**How the share of S replaced by Se is chosen to give PtS (P4_2/m) a wanted mean nearest-neighbour distance**

For PtS (P4_2/m), a mean nearest-neighbour distance of 2.4076 Å is wanted, with a tolerance of 0.0100 Å. The share of S replaced by Se is changed from run to run, and the mean nearest-neighbour distance is calculated each time with r2SCAN in VASP. It should be kept in mind that runs are possible at 0, 12.5, 50, 75 and 100 % and at no other settings.

The search is started at 0 %, where 2.3256 Å is obtained. A value that is too low was found at the first setting, which lies at the edge of the available range. All remaining candidates are on one side of it. 12.5 % is therefore chosen, and the result is 2.3302 Å. The last step went in the right direction but not far enough. The next run is therefore made further on, at 50 %, and gives 2.3773 Å.

From the last two runs, a straight line gives about 74 % for the target. The closest available setting, 75 %, is chosen, and 2.3799 Å is found. The target has not yet been reached, although the last step went the right way. A run further on, at 100 %, gives 2.4422 Å. The target of 2.4076 Å lies between the results for the neighbouring settings 75 % and 100 %, but neither result is within the tolerance. No setting meets the target. The closest is 75 %, with 2.3799 Å. A straight line between the two results reaches the target at about 86 %.